We want to know at which biaxial strain in the (001) plane the maximum zone-centre phonon frequency without LO shift of LiScTeS (Pmm2) reaches 400.7 cm⁻¹, within 2.0 cm⁻¹. We answer this with PET-OMat-S calculations in UPET. Runs are available at -3, -2, -1 and 0 % and at no other settings.

Starting at 0 %, we get a result of 389.9 cm⁻¹. With the starting setting at the edge of what is available and its result below the target, the search can only proceed in one direction. It moves to -1 %, where the calculation returns 402.0 cm⁻¹. That is within the tolerance, and the search stops here, after two runs in total.